Goal: the biaxial strain in the (110) plane at which the volume per atom of Cd3Hg2Se5 (I-4m2) reaches 26.846 Å³, within 0.050 Å³. Calculations with Stillinger-Weber in LAMMPS 22 Jul 2025 answer this. The available settings are limited to -3.6, -2.4, -1.2 and 0 %.

We start at 0 % and obtain 27.867 Å³.

So far the result is too high, and stretching a crystal usually gives it more volume. The search therefore moves to −1.2 %, giving 27.521 Å³.

A linear estimate from the last two runs puts the target near −3.5 %. We run at −3.6 %, the closest available setting, and get 26.814 Å³.

The result meets the target of 26.846 Å³ within tolerance, and the search is complete.

Summary of all runs so far, in the order they were made:

| strain (%) | volume per atom (Å³) |
|---|---|
| 0 | 27.867 |
| −1.2 | 27.521 |
| −3.6 | 26.814 |